**Finding the right strain along [001] under uniaxial stress for the volume per atom of TaNbMoSi6 (P2)**

Which strain along [001] under uniaxial stress puts the volume per atom of TaNbMoSi6 (P2) at 13.87 Å³, allowing 0.01 Å³ either way? Runs with PET-MAD-S 1.6 in UPET provide the answer. Runs were possible at a fixed set of values, namely -1, 0, +1 and +2 %.

At 0 %, the first calculation yields 13.96 Å³.

The value stands too high at this point. Because stretching a crystal usually gives it more volume, the right move is clear. The search goes to -1 %. There it finds 13.87 Å³.

This meets the target closely enough, and the search ends.